I looked among 14 crystals that contain niobium for a Young's modulus of 198 GPa, within 9 GPa. The Young's modulus was calculated for one candidate after another, with PET-OMat-S in UPET. I start from the formation energies obtained in earlier calculations, which the table below gives for each candidate.

| candidate | formation energy (eV/atom) |
|---|---|
| TiNbVN3 (P-6m2) | −1.260 |
| TiNb4CN4 (C2/m) | −1.040 |
| Nb2Cu3Ag (R-3m) | 0.239 |
| Ti4NbN5 (Immm) | −1.608 |
| Ti7Nb2 (P-6m2) | 0.045 |
| Ta2NbMoP4 (Pm) | −0.753 |
| Ti2NbRu3 (P4/mmm) | −0.560 |
| TaNbSb2 (Imm2) | −0.030 |
| Sc2TaNbRu4Si4 (Pm) | −0.762 |
| NbVC (P3m1) | −0.448 |
| HfTi2NbN4 (P2/m) | −1.574 |
| Hf3NbFe8 (P3m1) | −0.260 |
| ZrNb3C2 (Cm) | −0.518 |
| Nb2BP (P6_3/mmc) | −0.803 |

I relied on a trend seen in earlier results for crystals that contain niobium: where the formation energy is higher, the Young's modulus mostly falls. My first calculation was for Hf3NbFe8. The result is 159 GPa. The result lies below the target, so the next candidate was NbVC, with a lower formation energy of −0.448 eV/atom. Its result is 202 GPa. This crystal is the one I was looking for.